The question is which of 12 crystals that contain hydrogen has a minimum direct gap of 5.4 eV, within 0.2 eV. We calculate the minimum direct gap one candidate at a time, with SCAN in VASP. Before choosing, we list the volume per atom of each candidate, which earlier calculations have already provided.

| candidate | structure | volume per atom (Å³) |
|---|---|---|
| AlHO2 | Pa-3 | 6.671 |
| BaH2 | fluorite | 21.308 |
| LiTaNbHO6 | R3 | 9.708 |
| BaAlSiH | P3m1 | 21.254 |
| KCdHCO3 | P-6m2 | 13.239 |
| AlHO2 | Pmn2_1 | 6.965 |
| ScH2F | P4/mmm | 15.019 |
| CaHI | P6_3/mmc | 22.310 |
| CaHCl | P6_3/mmc | 16.982 |
| SrAlGeH | P3m1 | 19.397 |
| KMgH3 | cubic perovskite | 12.560 |
| SrAlSnH | P3m1 | 22.372 |

Among crystals that contain hydrogen, a larger volume per atom has mostly gone with a smaller minimum direct gap in earlier results. We use this to decide which candidate to try.

For AlHO2 (Pmn2_1), the first candidate, the minimum direct gap is 7.0 eV.

Since the value is too high, we pick a candidate with a larger volume per atom. That is KMgH3, at 12.560 Å³, which yields 5.3 eV.

With this crystal the target of 5.4 eV is met, and the search ends after two runs.